The aim was to find the biaxial strain in the (11-20) plane at which the minimum direct gap of Se (P3_221) came to 0.33 eV, within 0.01 eV. The runs used PBEsol+D3(BJ) in PySCF. All crystal structures had been relaxed beforehand using PBE+D3(BJ). Only a fixed set of settings was available for the simulations: -2, -1, 0, +1 and +2 %.

A first calculation at 0 % yielded 0.43 eV. The value was above the target, but one run gave no direction, so the next was made at +2 %, giving 0.25 eV. A linear estimate from the last two runs put the target near +1.1 %, so the run was made at +1 %, the closest setting available. It gave 0.33 eV. The run at +1 % gave 0.33 eV, close enough to 0.33 eV, and the search ended after three runs.

Each run mentioned above is listed here in the order in which it was done.

```
strain (%)  minimum direct gap (eV)
0                              0.43
2                              0.25
1                              0.33
```